### Target volume per atom in crystals that contain ruthenium

The task is to identify which of 10 crystals that contain ruthenium has a volume per atom within 0.2 Å³ of 8.9 Å³, calculating the volume per atom with PET-OMAD-S in UPET for one candidate at a time. The following table gives the known mean atomic mass of every candidate.

| candidate | structure | mean atomic mass (u) |
|---|---|---|
| TiTaRu2 | P4/mmm | 108 |
| Ti3Ru4Si | Im-3m | 72 |
| RuB2 | P6_3/mmc | 41 |
| In2Ru | P4/mmm | 110 |
| LaRu2Ge2 | I4/mmm | 97 |
| ScHfRu2 | P4/mmm | 106 |
| Al2Ru | Fddd | 52 |
| Ti2TaNbRu4 | P4/mmm | 97 |
| LaRu2As2 | I4/mmm | 98 |
| AlGaNiRu | P4mm | 64 |

Among crystals that contain ruthenium, a higher mean atomic mass has mostly gone with a larger volume per atom in earlier results, and the search uses this as a guide.

Candidate 1, Ti3Ru4Si, yields 13.6 Å³.

Since the value is above the target, the next candidate has a lower mean atomic mass: RuB2 at 41 u, giving 8.8 Å³.

This value matches the target of 8.9 Å³ within the tolerance, so the search ends with this crystal.